The aim is to find which of 10 crystals of space group P4/mmm has a density of states near the Fermi level of 0.188 states/eV per atom, within 0.010 states/eV per atom. The density of states near the Fermi level is calculated for one candidate at a time with revTPSS in VASP 6.6.1. The calculations use geometries relaxed earlier with LDA.

Known values of mean atomic mass for all candidates are listed here.

| candidate | mean atomic mass (u) |
|---|---|
| LiIn2AgPt4 | 141 |
| AlCuPt2 | 120 |
| Al4Ni2AgIr | 66 |
| In2CuAgPt4 | 148 |
| SrNbSeO2 | 58 |
| In2AgAuPt4 | 164 |
| Al4CoNi2Ag | 49 |
| Al4Ni2AgRh | 55 |
| ZnIn2AgPt4 | 148 |
| Al4Ni2AgRu | 54 |

The candidates are crystals of space group P4/mmm. For such crystals of space group P4/mmm, earlier results link a higher mean atomic mass with a lower density of states near the Fermi level in most cases. The choice relies on this link.

For the first candidate, In2CuAgPt4, the density of states near the Fermi level comes out as 0.238 states/eV per atom.

The value exceeds the target, so the search moves to a higher mean atomic mass. In2AgAuPt4, at 164 u, gives 0.192 states/eV per atom.

This crystal meets the target, which ends the search.